Finding the biaxial strain in the (0001) plane that gives Zr3Si3N8 (P-6) the wanted density

Goal: the biaxial strain in the (0001) plane that brings the density of Zr3Si3N8 (P-6) to 4.22 g/cm³, within 0.01 g/cm³. Each run is a calculation with PET-MAD-S 1.6 in UPET. The setup allows runs at -1.6, -0.8, 0, +0.8 and +1.6 %, with no settings in between or beyond these.

Starting at 0 %, the calculation gives 4.11 g/cm³. The value so far is too low. Since stretching a crystal usually lowers its density, the next run moves to -1.6 %, which gives 4.22 g/cm³. With this result inside the tolerance, the search is complete after two runs.